# Selection among crystals that contain silicon by longitudinal speed of sound

The target is a longitudinal speed of sound of 5.979 km/s, within 0.060 km/s. The candidates are 10 crystals that contain silicon. One candidate at a time is calculated with SevenNet-l3i5 in SevenNet. Earlier calculations give the volume per atom of each candidate. The table lists these values.

| candidate | structure | volume per atom (Å³) |
|---|---|---|
| SiGe | Pmm2 | 21.908 |
| Pd2SiGe | Pmn2_1 | 15.934 |
| TaW3Si5 | Cm | 14.707 |
| Ta2W2Si7Ge | Pm | 14.326 |
| Ru2SiGe | Heusler | 13.314 |
| Co2NiRuSi8 | P4/mmm | 13.464 |
| Nb2CoNiSi2 | R-3m | 15.496 |
| SiGe5 | P2/m | 23.102 |
| ScInSi2O7 | C2 | 12.140 |
| HfNbCo4Mo2Si4 | Pm | 13.239 |

The choice of candidate follows a rule for crystals that contain silicon. In earlier results, a larger volume per atom mostly came with a lower longitudinal speed of sound.

1. The first candidate is ScInSi2O7. Its longitudinal speed of sound comes out as 7.638 km/s.
2. The target is lower. Hence SiGe is tried, whose volume per atom is larger at 21.908 Å³. Its value is 5.858 km/s.
3. This is below the target. The next candidate should have a smaller volume per atom. The choice is Nb2CoNiSi2 (15.496 Å³), which gives 6.013 km/s.

This is the crystal sought. The search stops after three runs.